Using VASP with HSE06, we search for the pressure at which Te (P3_121) reaches a change in volume per atom of -3.78 %, within 0.30 %. Calculations are available only at the following settings: 0.5, 1, 1.5 and 2 GPa.

The first run, at 1.5 GPa, gives -8.70 %. The result is too low, but one run says nothing about the direction. A second run at 1 GPa gives -6.60 %. If we draw a straight line through the last two results, it meets the target near 0.33 GPa. We run at 0.5 GPa, the closest setting available, and obtain -3.97 %. With this, the target of -3.78 % is met within the tolerance, and the search is complete.

The runs described above are set out in the next table, in the same order in which they were carried out.

| pressure (GPa) | change in volume (%) |
|---|---|
| 1.5 | -8.70 |
| 1 | -6.60 |
| 0.5 | -3.97 |